The aim was to find, among 10 sheets that contain chlorine, a crystal with a work function of 5.7 eV within 0.1 eV. Calculations used rev-vdW-DF2 in VASP, one candidate after another.

Earlier calculations provide the mean nearest-neighbour distance for all candidates. The table lists them.

| candidate | form | mean nearest-neighbour distance (Å) |
|---|---|---|
| TiFeCl6 | single layer | 2.374 |
| TiCl3 | single layer | 2.414 |
| FeNiCl4 | 2 layers | 2.407 |
| NbBiCl | 4 layers | 2.708 |
| FeCuCl4 | 2 layers | 2.393 |
| FeClO | single layer | 2.049 |
| MnFeCl4 | single layer | 2.479 |
| YCl | single layer | 2.765 |
| CoSnCl6 | 2 layers | 2.419 |
| FeCl2 | 3 layers | 2.450 |

The choice of candidates followed a trend from earlier results for sheets that contain chlorine. In these, the work function mostly falls as the mean nearest-neighbour distance rises. TiFeCl6 was calculated first. It gives 6.0 eV. To lower the result, we chose FeCl2, whose mean nearest-neighbour distance is larger (2.450 Å). This gives 5.7 eV. This crystal meets the target of 5.7 eV, and the search ends.